Finding the biaxial strain in the (10-10) plane that gives Ge (P6_3/mmc) a chosen volume per atom

We look for the biaxial strain in the (10-10) plane that brings the volume per atom of Ge (P6_3/mmc) to 23.732 Å³ within 0.070 Å³, using PBEsol in the unnamed plane-wave code. The set of possible settings consists of 0, +1.2, +2.4 and +3.6 % and nothing in between.

The search begins at 0 %, which gives 22.832 Å³.

The current result is too low. We use the fact that stretching a crystal usually gives it more volume and choose +1.2 % as the next setting. This run gives 23.271 Å³.

A straight line through the last two runs reaches the target at about +2.5 %. The nearest available setting, +2.4 %, gives 23.715 Å³.

The result meets the target 23.732 Å³ within the tolerance, and we stop here after three runs.